**Setting the electron affinity of Zn2AsBr (R3m) by way of the thickness of a film with (11-20) faces**

At which thickness of a film with (11-20) faces does the electron affinity of Zn2AsBr (R3m) reach 3.64 eV, within 0.04 eV? Calculations with LDA in GPAW should answer this. The choice is limited to 4, 6.1, 8.1 and 10.1 Å. Settings in between can't be run.

At 6.1 Å, the result is 4.21 eV. The value is above the target. To see which way the setting acts, we try 10.1 Å and get 4.48 eV. That step went the wrong way, so the next run is on the other side, at 4 Å. It gives 3.63 eV. That matches 3.64 eV within the tolerance, so no more runs are needed.

For reference, the full set of runs in the order they were done:

```
thickness (Å)  electron affinity (eV)
6.1                              4.21
10.1                             4.48
4                                3.63
```